Matching a target Young's modulus within crystals of space group I-4 that contain arsenic

I looked for a crystal among 12 crystals of space group I-4 that contain arsenic whose Young's modulus is 97.10 GPa, allowing 5.00 GPa either way, using PET-OMAD-S in UPET on one candidate at a time. I list the volume per atom of each candidate here, as known from earlier calculations.

```
candidate	volume per atom (Å³)
BeCdSi2As4	21.2
VInCd2As4	25.9
VZn2InAs4	23.3
AlIn4SbAs4	28.1
GaIn2BAs4	22.4
BAsO4	11.6
Mg2SiSnAs4	25.4
MgZnGe2As4	23.5
VInHg2As4	25.9
NaLiAsPN4	11.0
Ag2AsPN4	11.8
Al5AsP4	20.9
```

Earlier results for crystals of space group I-4 that contain arsenic show that those with a larger volume per atom mostly have a lower Young's modulus. I use this to guide the choice.

Starting with VInHg2As4, I obtain a Young's modulus of 30.92 GPa. The result is too low. Next is Ag2AsPN4, whose volume per atom is smaller at 11.8 Å³, and it gives 150.23 GPa. Too high, so I move to a larger volume per atom and pick Al5AsP4 (20.9 Å³). The result is 105.38 GPa. Drawing a straight line through the two most recent results, the target corresponds to a volume per atom of roughly 22.6 Å³. Of the candidates left, GaIn2BAs4 (22.4 Å³) is nearest, and its result is 93.29 GPa. I stopped here, since this crystal fits the target of 97.10 GPa.